Calculations with LDA, run in VASP, are used to find the strain along [110] under uniaxial stress at which Ba2ZrTiO6 (P4/mmm) has a mean nearest-neighbour distance of 2.1496 Å to within 0.0006 Å. No settings other than -2, -1, 0, +1 and +2 % are available for calculation.

The first run, at 0 %, gives 2.1523 Å. Current value: too high. As stretching a crystal usually moves its atoms apart, the search turns to -2 %, which returns 2.1470 Å. Drawing a straight line through the last two results gives about -1.0 %, so the next run is at -1 %, the nearest setting. It gives 2.1495 Å. That meets the target of 2.1496 Å within the tolerance, and the search stops after three runs.